### Finding the share of Ag replaced by Na that gives Ag2GeS3 (Cmc2_1) the desired lattice parameter a

At which share of Ag replaced by Na does the lattice parameter a of Ag2GeS3 (Cmc2_1) come to 12.452 Å, within 0.060 Å? The question was answered with PBE calculations carried out in GPAW. Runs are available at 0, 25, 50, 75 and 100 % and at no other settings, which means the setting in question can only be one of these.

The initial run is made at 25 % and gives 12.222 Å. Being too low, this value calls for a second run to settle the direction, made at 50 % and giving 12.476 Å. This lies within the tolerance, so the search ends here after two runs. An interpolation between the runs places the exact value of 12.452 Å at roughly 47.6 %.